### Tuning the volume per atom of GaP (zinc blende) by biaxial strain in the (111) plane

For GaP (zinc blende), the biaxial strain in the (111) plane is adjusted until the volume per atom comes to 21.06 Å³, within 0.07 Å³. The volume per atom is calculated with PBEsol in VASP. Runs are available only at -1.5, 0, +1.5 and +3 %.

Run one is at 0 % and gives 20.07 Å³.

So far the result is too low. Because stretching a crystal usually gives it more volume, the search moved to +3 %. That run gave 21.02 Å³. This value lies close enough to the target of 21.06 Å³. The search is complete.